### Crystals of space group I-4 with a prescribed band gap

Calculations with r2SCAN in GPAW, one candidate at a time, are to find which of 12 crystals of space group I-4 has a band gap of 2.2 eV within 0.2 eV. The calculations start from structures relaxed earlier with PBE. Each candidate's mean atomic mass, known beforehand, is given below.

```
candidate	mean atomic mass (u)
BaSrHfSnO6	61.8
AlGaCu2S4	44.0
LiPbBO4	41.3
SnSiO4	35.1
AlIn4P5	64.1
In2CdTe4	121.8
LiSiBO4	15.7
Al2CdTe4	96.7
AlIn4Sb5	109.5
AlIn4As5	86.1
GaInCu2S4	55.0
AlInCdTe4	109.2
```

Since earlier results for crystals of space group I-4 mostly pair a higher mean atomic mass with a smaller band gap, the search is steered accordingly. The search starts with SnSiO4, which gives 3.8 eV. Since the result lies above the target, the next candidate should have a higher mean atomic mass. The choice is BaSrHfSnO6 (61.8 u), giving 4.5 eV. Against expectation from the mean atomic mass, the result for BaSrHfSnO6 lies further from the target. Further candidates follow. Since the result lies above the target, the next candidate should have a higher mean atomic mass. The choice is Al2CdTe4 (96.7 u), giving 2.1 eV. This crystal matches the target, and the search ends here.